# Setting pressure to reach a chosen lattice parameter b in Si2GeSn3N8 (Pm)

The aim is to find the pressure at which Si2GeSn3N8 (Pm) attains a lattice parameter b of 3.1578 Å (tolerance 0.0020 Å). Calculations with PBEsol in VASP 6.6.1 are used to answer this. Results can be obtained at 0, 2, 4 and 6 GPa. Intermediate or additional settings are not available.

A first calculation is made at 0 GPa, with the result 3.1704 Å.

At this stage the result is too high. It is known that pressure usually shortens the lattice parameters. The search therefore moves to 2 GPa, where the value is 3.1573 Å.

This meets the target within the tolerance. The search concludes after two runs.

An interpolation between the runs places the exact value of 3.1578 Å at approximately 1.92 GPa.